We calculate the maximum zone-centre phonon frequency without LO shift of 13 crystals that contain sulfur one by one with MACE-MPA-0 in MACE 0.3.16 until one lands within 10 cm⁻¹ of 491 cm⁻¹.

We already know the mean nearest-neighbour distance of each candidate from earlier calculations, listed here.

| candidate | structure | mean nearest-neighbour distance (Å) |
|---|---|---|
| Mg2AlCuS4 | I-42m | 2.3358 |
| SnPbSeS | R3m | 2.9873 |
| Hf3As2S3 | P-62m | 2.5816 |
| AlGaS3 | R-3c | 2.2740 |
| CaS2 | I4/mmm | 2.3929 |
| LiGaS2 | I-42d | 2.3451 |
| GaInS2 | R3m | 2.5831 |
| SiSnS4 | C2 | 2.2132 |
| Mg4ZnS5 | C2/m | 2.5853 |
| CaLa3As3S | P-6m2 | 2.8961 |
| CsCuH4SO5 | Cm | 1.4533 |
| SnS2 | Pbcn | 2.5433 |
| V2SiS2N2 | P-6m2 | 2.0675 |

For crystals that contain sulfur, earlier results link a larger mean nearest-neighbour distance to a lower maximum zone-centre phonon frequency without LO shift in most cases, and the search follows this trend.

The search begins with Hf3As2S3. Its maximum zone-centre phonon frequency without LO shift comes out at 335 cm⁻¹. The result falls short of the target. We move to a smaller mean nearest-neighbour distance and take CaS2 (2.3929 Å), which yields 488 cm⁻¹. This crystal meets the target of 491 cm⁻¹, so the search ends after two runs.